The question here: at what biaxial strain in the (001) plane does the volume per atom of AlBN2 (P-4m2) reach 7.96 Å³, within 0.01 Å³? We answer it with PET-OMAD-S calculations in UPET 0.3.1. Keep in mind that the runs are limited to -1.5, -1, -0.5 and 0 %.

A first run at 0 % comes out at 8.07 Å³.

We are too high at the moment. Recall that stretching a crystal usually gives it more volume. Following that, we try -0.5 % next, which gives 8.01 Å³.

A linear estimate from the last two points puts the target near -0.92 %, so we run at -1 %, the closest setting, and get 7.96 Å³.

This lands close enough to 7.96 Å³, and we stop.